# Finding the share of Ta replaced by Mo that gives TaNb (CsCl type) a wanted lattice parameter a

The aim is to find the share of Ta replaced by Mo at which TaNb (CsCl type) has a lattice parameter a of 4.70 Å, to within 0.01 Å. Runs are made with PET-OMat-S in UPET. Possible runs are restricted to the settings 0, 33.3, 66.7 and 100 %.

At 33.3 % the result is 4.64 Å.

This is too low, and one run does not show which way to go, so a second run is made at 0 %. It gives 4.69 Å. Since this lies within the tolerance, the setting is accepted and the search ends.